### Finding a crystal with a wanted minimum direct gap among crystals that contain lead

The aim is to find, among 9 crystals that contain lead, one with a minimum direct gap of 0.65 eV (tolerance 0.05 eV). Each candidate is calculated in turn with vdW-DF in SIESTA. Prior to these runs, each structure was relaxed with PBEsol.

Listed below is the mean atomic mass of each candidate, already known:

\begin{tabular}{lrr}
\hline
candidate & structure & mean atomic mass (u) \\
\hline
ZrHf2Pb3O9 & P4/mmm & 81 \\
YVPb2O6 & Amm2 & 65 \\
ScNbPb2O6 & Amm2 & 65 \\
YNbPb2O6 & Amm2 & 69 \\
HfTiPb2O6 & Fm-3m & 74 \\
Pb5Te2Se3 & C2/m & 153 \\
Ba2ZrPbO6 & P4/mmm & 67 \\
LaNbPb2O6 & Amm2 & 74 \\
NbPb2BiO6 & Amm2 & 81 \\
\hline
\end{tabular}

Among crystals that contain lead, a higher mean atomic mass has mostly gone with a smaller minimum direct gap in earlier results. The choice follows this.

1. First up is Ba2ZrPbO6: 1.75 eV.
2. Since the value is too high, we pick ZrHf2Pb3O9 with its higher mean atomic mass (81 u) and obtain 2.63 eV.
3. The result for ZrHf2Pb3O9 went against the expected trend, so factors besides the mean atomic mass matter. The search goes on. Since the value is too high, we pick Pb5Te2Se3 with its higher mean atomic mass (153 u) and obtain 0.66 eV.

That is within tolerance. This crystal is the one looked for, and the search ends.